Calculations with PBE in VASP 6.6.1 are used to find the thickness of a film with (11-20) faces at which ZnO (wurtzite) has an electron affinity of 4.68 eV, to within 0.02 eV. The choice is limited to 4.9, 6.6, 8.2 and 9.9 Å, because runs were possible only at these settings.

A first run at 9.9 Å results in 4.88 eV.
With the first run at the limit of the range and its value too high, only the settings on the far side were left to try. 8.2 Å came next and gave 4.78 eV.
The last step went the right way but not far enough, so the next run is at 4.9 Å, further on. It gives 4.45 eV.
With the target between the values at 4.9 Å and 8.2 Å, the next setting is 6.6 Å, which gives 4.69 eV.
This meets the target within the tolerance, which ended the search.